The question is at which pressure the bulk modulus of BeTe (zinc blende) reaches 79.45 GPa, within 1.00 GPa. I answer it with LDA calculations in Quantum ESPRESSO 7.5. Runs are available only at 0, 2, 4 and 6 GPa.

Starting point: 6 GPa, with a result of 87.69 GPa. The first run was at the end of the setting range, and its value was too high. With only one direction left, I moved to 2 GPa, which gave 72.43 GPa.

A linear estimate from the last two points puts the target near 3.8 GPa. I ran the closest setting, 4 GPa, and got 80.13 GPa. The result is within tolerance of the target, so no further runs are needed. Total: three runs.